Target: a change in volume per atom of 2.757 %, within 0.200 %. Candidates: 10 yttrium-doped crystals. Method: PET-OMAD-S in UPET, one candidate at a time. Earlier calculations provide the distance to the site's neighbours for all candidates, as listed here.

```
candidate   crystal structure                     defect  mean distance to neighbours (Å)
SrCu2O3                  Pmmn  Y-doped, cell of 48 atoms                             2.42
MgO                 rock salt  Y-doped, cell of 54 atoms                             2.21
SrNb3O6                   R3m  Y-doped, cell of 70 atoms                             2.61
Ga2O3                    R-3c  Y-doped, cell of 40 atoms                             2.21
HfFe2MoSb2                R3m  Y-doped, cell of 24 atoms                             2.88
Pd                        fcc  Y-doped, cell of 27 atoms                             2.78
SrIn2                P6_3/mmc  Y-doped, cell of 24 atoms                             3.52
ZrCr2             cubic Laves  Y-doped, cell of 24 atoms                             3.00
ZrNi2             cubic Laves  Y-doped, cell of 24 atoms                             2.92
HfNbC2                 P4/mmm  Y-doped, cell of 32 atoms                             2.33
```

Among yttrium-doped crystals, a larger distance to the site's neighbours mostly goes with a smaller change in volume per atom. Earlier results show this, and the search uses it.

1. We start with Y-doped ZrNi2. It gives 1.037 %.
2. This falls short. The next candidate, Y-doped SrNb3O6, has a smaller distance to the site's neighbours of 2.61 Å. Its result is -0.351 %.
3. Against the rule of thumb, Y-doped SrNb3O6 moved away from the target. Other factors than distance to the site's neighbours matter too. We go on. Since the value falls short of the target, Y-doped MgO follows, with a smaller distance to the site's neighbours (2.21 Å) and a result of 2.823 %.

This crystal is the match. The search took three runs.